The question here is at which biaxial strain in the (100) plane the volume per atom of Ba2ZnBiSb (Ima2) reaches 39.20 Å³, within 0.10 Å³. I answered it with PBE calculations in VASP 6.6.1. The set of possible settings is -1.2, 0, +1.2 and +2.4 %, and no others can be run.

The first run, at 0 %, gives 37.80 Å³. So far the result is too low. Since stretching a crystal usually gives it more volume, the next setting should be +2.4 %. The run with +2.4 % gives 39.22 Å³. The result matches 39.20 Å³ within the tolerance. So the search stops after two runs.